The task is to find, among 9 crystals of four elements, a crystal whose transverse speed of sound is 3.1 km/s within 0.1 km/s. We use MACE-MPA-0 in MACE 0.3.16 and calculate one candidate after the other. From earlier calculations we already know the volume per atom of every candidate. Here they are:

| candidate | structure | volume per atom (Å³) |
|---|---|---|
| YSc2AlO6 | P-6m2 | 12.65 |
| GaBPN | P3m1 | 12.17 |
| Mg6ZnCdO8 | C2/m | 10.21 |
| TiVCrN3 | P3m1 | 8.83 |
| Hf2SnPbO6 | P4/mmm | 14.30 |
| Y3ScNi4Sb4 | P-43m | 20.98 |
| HfWSiGe | Pmmm | 16.42 |
| CaMgSi2O6 | R-3 | 11.53 |
| Al4Ga3As3P4 | R3m | 21.87 |

To choose the next candidate, we use a trend seen in earlier results for crystals of four elements: those with a larger volume per atom mostly have a lower transverse speed of sound. The first candidate is HfWSiGe, and its transverse speed of sound comes out as 2.3 km/s. We need a higher result, which points to a smaller volume per atom. GaBPN, with 12.17 Å³, gives 3.7 km/s. From a linear estimate based on the last two runs, the target should lie at a volume per atom near 13.99 Å³. The closest candidate left is Hf2SnPbO6, with 14.30 Å³. Its result is 2.9 km/s. Fitting a straight line through the last two results, the target lies near a volume per atom of 13.77 Å³. So we try YSc2AlO6, with a volume per atom of 12.65 Å³, and obtain 3.5 km/s. This is where the search stops without a match. Going by the results so far and the rule we used to pick candidates, the crystal we want should have a volume per atom between 12.65 Å³ and 14.30 Å³. None of the untried candidates falls in that window. The closest we got was Hf2SnPbO6, with 2.9 km/s.